Which biaxial strain in the (0001) plane gives ReMo3SeS7 (P3m1) the wanted maximum atomic spin moment

The question for ReMo3SeS7 (P3m1) is which biaxial strain in the (0001) plane gives a maximum atomic spin moment of 0.424 μB within 0.004 μB. Runs with PBE+D3(BJ) in GPAW settle it. The setting can take the values -2, -1, 0, +1 and +2 %, and runs at intermediate settings are not possible.

A first run at 0 % yields 0.364 μB. This is too low, and one run does not show which way to go. A second run at +2 % gives 0.432 μB. The results at 0 % and +2 % bracket the target. A run at +1 %, between the two, yields 0.423 μB. This is within the tolerance, so the search stops here. Exactly 0.424 μB would occur at about +1.11 %, interpolated between the runs.